This section concerns the pressure needed for the lattice parameter a of KCl (rock salt) to reach 5.946 Å, within a tolerance of 0.020 Å. I ran PBEsol calculations in VASP at successive settings. Calculations can be carried out only at the following settings: 0, 2, 4 and 8 GPa.

The first run, at 0 GPa, gave 6.247 Å. The value obtained so far was too high. Since pressure usually shortens the lattice parameters, I chose 2 GPa as the next setting, which gave 6.069 Å. A linear estimate from the last two runs places the target near 3.4 GPa. I therefore ran at 4 GPa, the closest setting available, and obtained 5.946 Å. This lies within the tolerance around the target of 5.946 Å, so I ended the search after three runs.

Below, each of the runs described above appears in the order in which I performed it.

| pressure (GPa) | a (Å) |
|---|---|
| 0 | 6.247 |
| 2 | 6.069 |
| 4 | 5.946 |